The aim is to find, among 13 crystals that contain ruthenium, one with a density of states near the Fermi level of 1.052 states/eV per atom within 0.050 states/eV per atom. Candidates are calculated one by one using PBEsol in Quantum ESPRESSO 7.5. Values of mean nearest-neighbour distance from earlier calculations are available for all candidates:

```
candidate              mean nearest-neighbour distance (Å)
CuRuMo2 (P4mm)                                      2.6108
NiRhRu2 (Pmmm)                                      2.5307
Al6CoRu3 (P3m1)                                     2.4707
NiPdPtRu (Pmmm)                                     2.6617
Sr2NbRuO6 (I4/m)                                    2.1090
YRhRu2Si2 (Cmmm)                                    2.5183
RuMoSi (half-Heusler)                               2.4910
BaRu2 (P6/mmm)                                      2.7367
FeRu3 (P6_3/mmc)                                    2.5548
Al4CoNiRu2 (R-3m)                                   2.5029
NiPtRu2 (P-6m2)                                     2.5616
PdRuSi4 (R-3m)                                      2.4306
Co3Cu2Ru (Pmmm)                                     2.4257
```

In earlier results for crystals that contain ruthenium, crystals whose mean nearest-neighbour distance is larger mostly have a density of states near the Fermi level that is higher as well. This trend steers the search.

The search starts with Sr2NbRuO6. Its density of states near the Fermi level comes out at 0.333 states/eV per atom. As the value falls short of the target, a crystal with a larger mean nearest-neighbour distance is chosen next. This is Co3Cu2Ru, at 2.4257 Å, and the result is 1.046 states/eV per atom. This crystal meets the target of 1.052 states/eV per atom, which concludes the search after two runs.